Target: a mean nearest-neighbour distance of 2.2060 Å for FeAsS (P2_1/c), within 0.0008 Å. Setting varied: shear strain between [100] and [010]. Method: PBEsol in Quantum ESPRESSO 7.5. For this question, the choice is limited to 0, +2.25, +4.5 and +6.75 %, since those are the only settings at which runs are possible.

At 0 %, the result is 2.2229 Å.
Starting from an extreme setting, the first result was too high. Settings on that side are exhausted by definition, so we move inward to +2.25 %. The result there is 2.2228 Å.
We moved toward the target but did not reach it, so we continue to +6.75 %. The result is 2.2060 Å.
That result is close enough to the target, and the search ends.

Below is the complete list of runs, kept in the order in which they were done.

```
strain (%)	mean nearest-neighbour distance (Å)
0	2.2229
2.25	2.2228
6.75	2.2060
```